The task is to find, among 16 crystals that contain silicon, one whose band gap is 6.45 eV within 0.20 eV. Candidates are calculated one by one with PBE0, using VASP. The crystal structures had been relaxed beforehand with PBEsol.

The following table gives the mean atomic mass, known already, for all candidates.

| candidate | structure | mean atomic mass (u) |
|---|---|---|
| SiGe3 | P3m1 | 61.5 |
| Si2SnO6 | C222 | 30.1 |
| SiSn | Imm2 | 73.4 |
| SiSnC2 | P3m1 | 42.7 |
| Ti2SiGeN4O2 | P1 | 28.4 |
| Si4GeC5 | R3m | 24.5 |
| Si5Ge5C2 | Pm | 44.0 |
| ZrHfSi2S8 | I-4m2 | 48.5 |
| Si5Ge | I-4m2 | 35.5 |
| Si3Ge | P3m1 | 39.2 |
| HfNiSi | half-Heusler | 88.4 |
| Si7Ge | Amm2 | 33.7 |
| Si2GeO6 | C2 | 25.0 |
| Si3N4 | P6_3/m | 20.0 |
| Si4GeSn | Imm2 | 50.6 |
| SnSiO4 | C222_1 | 35.1 |

Among crystals that contain silicon, a higher mean atomic mass has mostly gone together with a smaller band gap in earlier results, and the search makes use of this. The search starts with SiSn. Its band gap is 1.07 eV. Since the value falls short of the target, the search moves to Ti2SiGeN4O2, whose mean atomic mass of 28.4 u is lower. Its result is 4.54 eV. The result lies below the target. The next candidate therefore has a lower mean atomic mass, namely Si3N4 at 20.0 u, and gives 6.54 eV. Here the target of 6.45 eV is met, and the crystal in question has been found after three runs.